# Matching a target Fermi velocity within crystals of space group Cmcm

Which of 8 crystals of space group Cmcm has a Fermi velocity of 3.025 ×10⁵ m/s, within 0.100 ×10⁵ m/s? I calculate the Fermi velocity with PBE in SIESTA 5.4.2, one candidate at a time. The crystal structures used here had been relaxed beforehand with PBEsol. The mean atomic mass of all candidates is known beforehand. It is given in the following table.

| candidate | mean atomic mass (u) |
|---|---|
| Co | 58.93 |
| LaAu | 167.94 |
| WC | 97.93 |
| AlW | 105.41 |
| WB | 97.33 |
| ScSi | 36.52 |
| CoB | 34.87 |
| ZrNi | 74.96 |

In earlier results for crystals of space group Cmcm, the Fermi velocity was mostly higher when the mean atomic mass was higher. This guides the search. The search begins with ZrNi. Its Fermi velocity is 3.164 ×10⁵ m/s. Above the target. A crystal with a lower mean atomic mass comes next, Co with 58.93 u, giving 3.078 ×10⁵ m/s. This is the crystal I was looking for, so the search ends here.